## Looking through crystals that contain gallium for a target value of formation energy

Goal: among 12 crystals that contain gallium, find one with a formation energy of −0.3511 eV/atom (tolerance 0.0100 eV/atom). Each candidate is calculated separately in UPET 0.3.1 at the PET-MAD-S 1.6 level. Known mean atomic masses of the candidates:

```
candidate	mean atomic mass (u)
Al2GaSb2P (Cm)	66.4
Al2GaInSb2As2 (Pmm2)	79.0
Ga2InSb3 (P3m1)	103.3
GaIn3Sb4 (P-43m)	112.7
GaInTe2 (P4/mmm)	109.9
AlGa2SbP2 (Imm2)	58.4
Ga3Sb2As (P3m1)	87.9
Mg2GaAgSe2S2 (Pmn2_1)	56.0
Ga2BP3 (Cc)	40.5
Al4Ga3As6P (Cm)	57.0
Ga6SbAs3PN (Cm)	67.5
GaIn4Sb5 (R3m)	113.8
```

Among crystals that contain gallium, a higher mean atomic mass mostly goes with a higher formation energy, according to earlier results. The choice follows this.

Starting with GaIn3Sb4, the formation energy comes out at −0.2254 eV/atom. The result is above target. Next comes Ga2InSb3, whose mean atomic mass is lower at 103.3 u, and it gives −0.2173 eV/atom. Contrary to the guide, Ga2InSb3 gives a result further from the target. The search goes on with the mean atomic mass as a rough pointer only. To bring the value down, Ga3Sb2As is chosen (mean atomic mass 87.9 u, lower). Result: −0.2796 eV/atom. Drawing a straight line through the two latest points gives a mean atomic mass of roughly 70.2 u. Ga6SbAs3PN, with 67.5 u, is nearest and yields −0.2831 eV/atom. Since the value is too high, a crystal with a lower mean atomic mass is chosen next. This is AlGa2SbP2, with 58.4 u, and it gives −0.4011 eV/atom. A straight line through the last two results puts the target at a mean atomic mass of about 62.3 u. Nearest among those left is Al2GaSb2P (66.4 u), which gives −0.3485 eV/atom. That matches. Search done after six runs.